Strain along a shortest lattice vector under uniaxial stress as a control parameter for the band gap of Bi3AsSe6 (single layer)

Calculations with r2SCAN in VASP 6.6.1 are used to find the strain along a shortest lattice vector under uniaxial stress at which the band gap of Bi3AsSe6 (single layer) is 0.85 eV, within 0.01 eV. Prior to these calculations, all structures were relaxed with PBE. The set of settings at which runs are possible is limited to 0, +1.2, +2.4 and +4.8 %.

Starting at +4.8 %, the calculation returns 0.71 eV. The search began at an extreme of the available settings. The value obtained there was too low, which leaves only settings on one side. Of these, +2.4 % is taken next and gives 0.82 eV. Linear estimation from the last two results places the target near +1.7 %. The closest setting available is +1.2 %, where the value is 0.87 eV. Neither +1.2 % nor +2.4 % gives a result within the tolerance, although they are neighbouring settings and the target, 0.85 eV, lies between their results. The closest result is 0.87 eV, for +1.2 %. A linear estimate places the target at about +1.7 %.